**Selection by surface energy from films that contain tin**

Target: surface energy of 0.78 J/m² (tolerance 0.03 J/m²). Candidates: 13 films that contain tin. Method: PBE, VASP 6.6.1, one candidate per run. Table: mean nearest-neighbour distance per candidate, from earlier calculations.

```
candidate          crystal structure    film  mean nearest-neighbour distance (Å)
SnS(110)                   rock salt  10.1 Å                                2.778
CdSnP2(11-20)                    R3m   4.2 Å                                2.476
CuAuSn2(010)                    Imm2  16.0 Å                                2.679
Cs2SnI4Br2(101)               I4/mmm   6.8 Å                                3.014
Sn2Pb3SeS4(11-20)                R3m   4.2 Å                                2.689
Ca2ZnSn(010)                    Amm2   6.5 Å                                2.951
Ge4SnTe4S(11-20)                 R3m   4.2 Å                                2.713
HfSnO4(100)                     Cmmm  10.3 Å                                2.037
Sn2TeS(11-20)                   R-3m   8.5 Å                                2.750
NiCuAgSn(110)                  F-43m   4.4 Å                                2.618
Ni3Sn4(001)                     C2/m  10.2 Å                                2.574
ZnSnO3(001)                     C2/m   7.7 Å                                1.977
Si3SnC4(11-20)                   R3m   6.4 Å                                1.860
```

Among films that contain tin, a larger mean nearest-neighbour distance has mostly gone with a lower surface energy in earlier results, and the search uses this.

1. For Sn2TeS(11-20), the first candidate, the calculation gives 0.15 J/m².
2. Since the value is below the target, CdSnP2(11-20) is chosen for its smaller mean nearest-neighbour distance (2.476 Å). Result: 0.36 J/m².
3. Fitting a straight line to the last two points gives a mean nearest-neighbour distance of about 1.928 Å. ZnSnO3(001), at 1.977 Å, is the nearest match left. It yields 0.77 J/m².

This crystal is the one that was looked for.